The goal is a density of 9.17 g/cm³, within 0.03 g/cm³, for WMoTe4 (P-6m2), and the setting we vary is the pressure. All runs use rev-vdW-DF2 in VASP 6.6.1. Only the settings 0, 1, 2, 3 and 4 GPa are available for runs, so the search is limited to these.

The search begins at 2 GPa, where the value is 9.01 g/cm³.

Our current value is too low. Physics points the way here: pressure raises the density. Following that, we moved to 3 GPa and obtained 9.16 g/cm³. This meets the tolerance, and the search is finished.